Out of 13 crystals that contain iron, I looked for one with a longitudinal speed of sound of 6.33 km/s, within 0.08 km/s. Each candidate was calculated in turn using SevenNet-l3i5 in SevenNet 0.13.0.

Earlier calculations give the mean nearest-neighbour distance for every candidate, as shown in the following table.

| candidate | structure | mean nearest-neighbour distance (Å) |
|---|---|---|
| FeCo2Ni | P2/m | 2.499 |
| FeCoNi6 | P4/mmm | 2.481 |
| Ga2FeCo | P2_1 | 2.422 |
| Fe2SnPb3 | Fmm2 | 2.842 |
| Fe5B2 | C2/c | 2.060 |
| Fe3NiO4 | Pm-3m | 2.183 |
| MnFe6Co | Amm2 | 2.422 |
| CrAlFe2 | Heusler | 2.455 |
| CrFeCoMo3B4 | Pm | 2.082 |
| FePt3 | Cu3Au type | 2.756 |
| MnFeNiPt | Pmmm | 2.599 |
| FeTeS | Pmn2_1 | 2.351 |
| FePdSi4 | R-3m | 2.315 |

Among crystals that contain iron, previous results show that the longitudinal speed of sound is mostly lower where the mean nearest-neighbour distance is larger, so the choice was guided by the mean nearest-neighbour distance.

1. The calculation for FePdSi4, the first candidate, gives 5.50 km/s.
2. The result falls short of the target, so Fe3NiO4 was chosen for its smaller mean nearest-neighbour distance (2.183 Å). It gives 5.71 km/s.
3. As this is too low, a crystal with a smaller mean nearest-neighbour distance was needed, and Fe5B2, at 2.060 Å, gives 6.34 km/s.

Since this is within the tolerance, the search ended here with the crystal that was being looked for, having needed three runs.